This page tracks a search for the biaxial strain in the (110) plane that brings the Fermi velocity of AlRu (CsCl type) to 5.861 ×10⁵ m/s within 0.010 ×10⁵ m/s, with each run done in VASP at the LAK level. Runs are only possible at the following settings: -1.6, -0.8, 0, +0.8 and +1.6 %.

The search begins at 0 %, where the value is 5.760 ×10⁵ m/s. This is too low, and a single run does not tell us which way to go, so a second run is made at +0.8 %. It gives 5.674 ×10⁵ m/s. Drawing a straight line through the last two results puts the target near -0.94 %, so we run at -0.8 %, the closest setting available, and get 5.819 ×10⁵ m/s. A straight line through the last two runs reaches the target at about -1.26 %. The nearest available setting is -1.6 %, and it gives 5.889 ×10⁵ m/s. We have to stop here without a match. The settings -1.6 % and -0.8 % sit next to each other, and their results bracket the target of 5.861 ×10⁵ m/s, but both miss it by more than the tolerance allows. The better one is -1.6 %, at 5.889 ×10⁵ m/s, and a straight line between them crosses the target near -1.28 %.

Below, each run mentioned in the text appears once, in the same order as it was made.

```
strain (%)  mean Fermi velocity (×10⁵ m/s)
0                                    5.760
0.8                                  5.674
-0.8                                 5.819
-1.6                                 5.889
```